We ask at which biaxial strain in the (010) plane the effective electron mass of TiO2 (P2_1/c) reaches 1.91 mₑ, within 0.02 mₑ, and answer with revPBE calculations in VASP. We take the crystal structures as relaxed with PBEsol and do not relax them again. Runs are available at -1.5, -1, -0.5 and 0 % and at no other setting.

We start at -0.5 % and obtain 1.71 mₑ.

The first value falls below the target, and a single run leaves the direction open. A run at -1 % gives 1.55 mₑ.

The last two runs define a straight line that hits the target at about +0.13 %. We calculate at the nearest available setting, 0 %, which gives 1.92 mₑ.

That meets the target of 1.91 mₑ within the tolerance, and the search stops after three runs.

The table that follows summarizes the runs above, ordered as we make them.

```
strain (%),electron mass (mₑ)
-0.5,1.71
-1,1.55
0,1.92
```